Which biaxial strain in the (11-20) plane gives the wanted minimum optical phonon frequency for AuSn (NiAs type)

The minimum optical phonon frequency of AuSn (NiAs type) should come to 51.45 cm⁻¹, within 0.60 cm⁻¹. The question is which biaxial strain in the (11-20) plane achieves this. Runs with PBEsol in the unnamed code are used to find out. Settings are fixed in advance. They are -4.5, -3, -1.5 and 0 %, and runs are possible at these only.

A first calculation at -4.5 % gives 42.10 cm⁻¹. Run one sat at the edge of the available settings. It came out too low. The remaining candidates all lie on one side. Next is -1.5 %. Its value is 51.82 cm⁻¹. The target is met. The search ends here, after two runs. Interpolated between the runs, the value would be exactly 51.45 cm⁻¹ at about -1.61 %.